Objective: one of 14 crystals of four elements with an elastic constant C12 of 38.90 GPa, to within 3.00 GPa. Method: PBE in GPAW 26.7.0, one candidate per run. From earlier calculations, the candidates have the following mean nearest-neighbour distances:

\begin{tabular}{lr}
\hline
candidate & mean nearest-neighbour distance (Å) \\
\hline
RbNaHI (P4mm) & 2.68 \\
Zn2HgSe2S (I-4m2) & 2.48 \\
Li3LaBiP (P3m1) & 2.74 \\
YCoCuP2 (I-4m2) & 2.43 \\
GeSn2Te2Se (P3m1) & 2.94 \\
Ca2GaCuSe4 (I-42m) & 2.57 \\
Ba2TiNbO6 (Fm-3m) & 2.21 \\
MgCdSn2O6 (R3) & 2.09 \\
NaLi4Ag3S4 (P-43m) & 2.61 \\
LiMgHgPd (F-43m) & 2.83 \\
LiAgBrCl (P4/mmm) & 2.80 \\
AlInBAs3 (P3m1) & 2.33 \\
Ge2SnTe2Se (P3m1) & 2.86 \\
Li3LaAsP (P3m1) & 2.67 \\
\hline
\end{tabular}

Previous results for crystals of four elements establish a tendency for the elastic constant C12 to be lower where the mean nearest-neighbour distance is larger. The search makes use of this.

Starting with Li3LaAsP, the elastic constant C12 is 23.09 GPa.

The result is too low. Next is a crystal with a smaller mean nearest-neighbour distance: Ca2GaCuSe4, with 2.57 Å. It gives 38.05 GPa.

This crystal meets the criterion. The search ends after two runs.